In this example we ask at which pressure the density of Rb4PCl (P-6m2) reaches 3.48 g/cm³, within 0.02 g/cm³. We answer the question with calculations using PBEsol in VASP. The calculations can be carried out only at the following settings: 0, 0.5, 1 and 2 GPa.

To begin with, we try 0 GPa, and the result is 3.24 g/cm³. Our result is too low, and we use what is known to decide the next step. As pressure raises the density, the appropriate setting is 0.5 GPa. With it we obtain 3.36 g/cm³.

Assuming a straight line through the two most recent points, we expect the target at about 1.00 GPa. The run at 1 GPa, the nearest available setting, gives 3.47 g/cm³. Since this value is close enough to the target of 3.48 g/cm³, the search is complete. It took three runs.